Selecting from crystals of space group Cmmm that contain phosphorus by density

Among 8 crystals of space group Cmmm that contain phosphorus, the search looks for a density of 6.4 g/cm³, within 0.1 g/cm³. Each candidate is calculated in turn with PBE in VASP 6.6.1. Known mean atomic masses of the candidates:

\begin{tabular}{lr}
\hline
candidate & mean atomic mass (u) \\
\hline
Si2P3 & 30 \\
GaIn3P4 & 67 \\
GeP4 & 39 \\
ScBSbP3 & 45 \\
P2Te & 63 \\
Sn3P4 & 69 \\
In3P & 94 \\
Sc2AlP3 & 35 \\
\hline
\end{tabular}

Earlier results show a pattern for crystals of space group Cmmm that contain phosphorus. Those with a higher mean atomic mass mostly also have a higher density, which guides the next pick. Calculated first, Si2P3 has a density of 3.0 g/cm³. Too low. Next comes In3P, with a higher mean atomic mass of 94 u, giving 6.4 g/cm³. This is the crystal the search was for, and no further candidate is checked.